**Search over strain along [0001] under uniaxial stress for a chosen density of VW7N8 (P3m1)**

At which strain along [0001] under uniaxial stress does the density of VW7N8 (P3m1) come to 15.08 g/cm³, within 0.01 g/cm³? The search answers this with PET-MAD-S 1.6 calculations in UPET. Calculations are available only at -0.75, 0, +0.75 and +1.5 %.

At +1.5 %, the first run gives 15.03 g/cm³. A result that is too low calls for a change of setting. The change is chosen because stretching a crystal usually lowers its density. 0 % is taken next. It yields 15.11 g/cm³. A linear estimate gives about +0.56 %. The run is made at +0.75 %, as close as the settings allow. The result is 15.08 g/cm³. This is within the tolerance. The search ends here.

The table below lists all runs described above, in the order in which they were made.

```
strain (%),density (g/cm³)
1.5,15.03
0,15.11
0.75,15.08
```